## Which biaxial strain in the (110) plane gives MnFe2Ni9 (P4/mmm) the desired density

Target: a density of 8.99 g/cm³ for MnFe2Ni9 (P4/mmm), within 0.03 g/cm³. Setting: biaxial strain in the (110) plane. Method: PBEsol in VASP 6.6.1. Calculations are available only at -1.5, 0, +1.5 and +3 %.

We start at +1.5 %. This gives 8.82 g/cm³.

So far the value is too low. The next setting is 0 %, chosen because stretching a crystal usually lowers its density. It gives 9.00 g/cm³.

This is within the tolerance of the target, so the search stops.

An interpolation between the runs places exactly 8.99 g/cm³ at about +0.08 %.